## Searching crystals of four elements for a given c-axis lattice thermal conductivity at 300 K

The question is which of 12 crystals of four elements has a c-axis lattice thermal conductivity at 300 K of 2.25 W/(m K), within 0.50 W/(m K). The c-axis lattice thermal conductivity at 300 K is calculated with PET-OMAD-S in UPET, for one candidate at a time.

The following table gives the mean atomic mass of every candidate. This property is known in advance.

\begin{tabular}{lr}
\hline
candidate & mean atomic mass (u) \\
\hline
ZnAg2GeTe4 (I-4) & 108 \\
Mg3ZnGe2O8 (R-3m) & 29 \\
Zn2Cd2TeS3 (P3m1) & 72 \\
AlCd2AgSe4 (I-42m) & 84 \\
ZnCu2GeS4 (I-4) & 49 \\
Mg3ZnSi2O8 (R-3m) & 23 \\
YScInN3 (P3m1) & 48 \\
MgAg2SnSe4 (I-42m) & 84 \\
GaIn3Cd2O8 (R-3m) & 55 \\
Sc2AlIn2N5 (R-3m) & 42 \\
CaLi2GeO4 (I-42m) & 24 \\
Sc3GaInN5 (R3m) & 39 \\
\hline
\end{tabular}

The choice is guided by earlier results. For crystals of four elements, those with a higher mean atomic mass mostly show a lower c-axis lattice thermal conductivity at 300 K. Mg3ZnGe2O8 is the first candidate. Its c-axis lattice thermal conductivity at 300 K is 17.05 W/(m K). Since this is too high, ZnAg2GeTe4 is chosen next. Its mean atomic mass, 108 u, is higher. It gives 1.41 W/(m K). Since this is too low, AlCd2AgSe4 is chosen next. Its mean atomic mass, 84 u, is lower. It gives 2.50 W/(m K). That matches the target. No further crystal needs to be checked.